Task: find the biaxial strain in the (001) plane at which Fe2As (P4/nmm) has a mean nearest-neighbour distance of 2.4387 Å ± 0.0006 Å, using PET-OMat-S in UPET. The available settings are -0.75, 0, +0.75 and +1.5 %, and no others.

The run at +1.5 % comes first and returns 2.4498 Å. The current result is too high. Because stretching a crystal usually moves its atoms apart, the step goes to +0.75 %. It gives 2.4468 Å. The linear estimate from the last two runs is about -1.27 %, so the next run is at -0.75 %, the closest available setting: 2.4383 Å. The result is close enough to 2.4387 Å, and the search ends here.